Finding the biaxial strain in the (100) plane at which Fe6Co2NiPt3 (Amm2) reaches a given volume per atom

We searched for the biaxial strain in the (100) plane that brings the volume per atom of Fe6Co2NiPt3 (Amm2) to 12.200 Å³ within 0.009 Å³, using PBEsol in VASP. We can run at 0, +0.75, +1.5 and +2.25 % and at no other setting.

Starting at +1.5 %, we obtain 12.261 Å³.

So far the result is too high, and stretching a crystal usually gives it more volume. The search therefore moves to +0.75 %, with 12.205 Å³.

The result is within tolerance, which ends the search after two runs.